The question was which of 12 films that contain magnesium reaches an electron affinity of 3.829 eV within 0.060 eV, and we answered it by calculating one candidate at a time with PBEsol in VASP.

The table below lists the band gap of each candidate, as known from earlier calculations.

| candidate | crystal structure | film | band gap (eV) |
|---|---|---|---|
| Mg2Zn3CdO6(10-10) | P31m | 5.0 Å | 1.848 |
| MgSnAs2(110) | I-42d | 6.5 Å | 0.434 |
| MgSnN2(11-20) | P3m1 | 3.4 Å | 1.267 |
| MgTe(10-10) | wurtzite | 7.9 Å | 2.483 |
| MgSnO3(0001) | R-3 | 14.1 Å | 2.911 |
| MgNb2O5(001) | Cmcm | 9.8 Å | 0.483 |
| MgHgO2(11-20) | P3m1 | 6.7 Å | 1.568 |
| MgZn2O3(100) | Cmc2_1 | 14.6 Å | 1.719 |
| Mg5SeS4(11-20) | R3m | 8.1 Å | 3.006 |
| MgCd4Se5(100) | I-4m2 | 4.3 Å | 2.009 |
| Mg5ZnO6(010) | Cmmm | 12.7 Å | 2.391 |
| MgCd2S3(11-20) | P3m1 | 6.1 Å | 2.172 |

For films that contain magnesium, earlier results show a smaller electron affinity mostly where the band gap is larger, so this trend guides the search.

1. A first calculation for MgHgO2(11-20) yields an electron affinity of 4.689 eV.
2. The result exceeds the target, so the next choice was MgTe(10-10), with its larger band gap of 2.483 eV. It gives 3.420 eV.
3. Joining the last two results by a straight line suggests a band gap of roughly 2.188 eV. The closest remaining candidate is MgCd2S3(11-20), at 2.172 eV, which yields 3.827 eV.

The target, 3.829 eV, is thus matched within the tolerance, and the search ends with this crystal after three runs.